Search for a specified formation energy in crystals of space group Cm

The aim is to find, among 10 crystals of space group Cm, one whose formation energy equals -0.7639 eV/atom within 0.0500 eV/atom. Candidates are calculated one at a time with PBEsol, using Quantum ESPRESSO. The volume per atom of each candidate is known from earlier calculations and is listed below.

| candidate | volume per atom (Å³) |
|---|---|
| AlGa3SbPN2 | 17.2 |
| Al2GaInSb4 | 30.2 |
| Nb3CrC2N2 | 10.3 |
| MgCd3Se2S2 | 25.9 |
| InBiO3 | 15.9 |
| Y2AlGa3N6 | 13.0 |
| TaWN2 | 12.0 |
| Al3In2Sb2As3 | 27.3 |
| AlGa2P2N | 16.7 |
| Hf2Ti3C2N3 | 10.5 |

Among crystals of space group Cm, a larger volume per atom mostly goes with a higher formation energy, according to earlier results. The search uses this trend. We start with Y2AlGa3N6, which gives -0.9694 eV/atom. The value is too low. We therefore turn to InBiO3, whose volume per atom is larger at 15.9 Å³, and obtain -1.3520 eV/atom. Against the rule of thumb, InBiO3 leads away from the target, indicating that the volume per atom alone does not decide the result. We continue the search. Being below the target, the result calls for a larger volume per atom. The next candidate, MgCd3Se2S2 at 25.9 Å³, gives -0.7593 eV/atom. The search is thus complete after three runs, with this crystal as the result.